Using SevenNet-l3i5 in SevenNet, I calculate the formation energy of 10 crystals that contain calcium one by one until one comes to −0.7854 eV/atom, within 0.0900 eV/atom. Earlier calculations give the mean nearest-neighbour distance for each candidate, as listed here.

```
candidate           mean nearest-neighbour distance (Å)
CaZrCuO4 (I4mm)                                  2.0577
CaSO4 (Cmcm)                                     1.6378
SrCaHf2O4F4 (Pm)                                 2.1650
CaAg2Ge2 (I4/mmm)                                2.7014
CaIrS3 (Cmcm)                                    2.4814
Ca2In2O5 (Ima2)                                  2.1477
BaCa2As2 (Cmc2_1)                                3.0239
CaCu2Ge2 (I4/mmm)                                2.6052
CaZr2PbO6 (P4/mmm)                               2.2559
Ca2ZrSnO6 (Pmm2)                                 2.1107
```

In earlier results for crystals that contain calcium, the mean nearest-neighbour distance and the formation energy mostly rise together: a larger mean nearest-neighbour distance usually means a higher formation energy. I let this guide the search.

The first candidate is Ca2ZrSnO6, and its formation energy comes out as −2.6138 eV/atom. I need a higher value, so I go to a crystal with a larger mean nearest-neighbour distance. For CaAg2Ge2, with 2.7014 Å, I get −0.3133 eV/atom. The last two results, joined by a straight line, point to a mean nearest-neighbour distance of about 2.5802 Å. I pick CaCu2Ge2, the nearest remaining candidate with 2.6052 Å, which gives −0.3790 eV/atom. The result is above the target. I therefore choose CaIrS3, with a smaller mean nearest-neighbour distance of 2.4814 Å, and get −0.8765 eV/atom. At this point I have to report that the search found nothing. From the rule I followed and the results collected, the mean nearest-neighbour distance of the wanted crystal should lie between 2.4814 Å and 2.6052 Å. No candidate still on my list has a mean nearest-neighbour distance in that range. For comparison, the closest result was CaIrS3's, −0.8765 eV/atom.